Let us find, among 10 crystals of space group Pmmn, one whose phonon-limited resistivity at 300 K is 25 μΩ cm within 1 μΩ cm. We calculate the candidates one by one with PBEsol in the unnamed code. For each candidate, the Drude plasma energy is known from earlier calculations and is shown in the table.

| candidate | Drude plasma energy (eV) |
|---|---|
| AgPd | 5.24 |
| RuB2 | 3.61 |
| CuPt | 5.55 |
| AlSb | 6.95 |
| AlAg | 6.48 |
| OsB2 | 4.56 |
| CuAg | 8.63 |
| AgAu | 8.32 |
| CuIr | 5.24 |
| CuRh | 5.08 |

For crystals of space group Pmmn, earlier results show the Drude plasma energy and the phonon-limited resistivity at 300 K mostly moving in opposite directions, so a higher Drude plasma energy suggests a lower phonon-limited resistivity at 300 K. That guides our choice.

1. Our first calculation is for RuB2, and it gives a phonon-limited resistivity at 300 K of 30 μΩ cm.
2. That's above the target. Next is OsB2, whose Drude plasma energy is higher at 4.56 eV, and it gives 25 μΩ cm.

So this crystal is the one we were looking for.